The density of states near the Fermi level of Ti2Pd (I4/mmm) is to be brought to 1.02 states/eV per atom, within 0.02 states/eV per atom, by a suitable choice of thickness of a film with (101) faces. The calculations use r2SCAN in VASP. Runs are possible at 5.9, 8.8, 11.8 and 14.7 Å, and not at any setting in between.

The search starts at 5.9 Å, with a result of 1.20 states/eV per atom.

The first run used a setting at one end of the available range, and its result was too high. Only settings on one side of it remain, so the next run uses 11.8 Å, which gives 0.92 states/eV per atom.

The runs at 5.9 Å and 11.8 Å bracket the target. The next run, at 8.8 Å, gives 1.01 states/eV per atom.

This is close enough to the target to fall within the tolerance, and the search finishes with three runs.

Below, the same runs are summarized in a single table, ordered as they were carried out.

| thickness (Å) | DOS within 0.2 eV of the Fermi level (states/eV per atom) |
|---|---|
| 5.9 | 1.20 |
| 11.8 | 0.92 |
| 8.8 | 1.01 |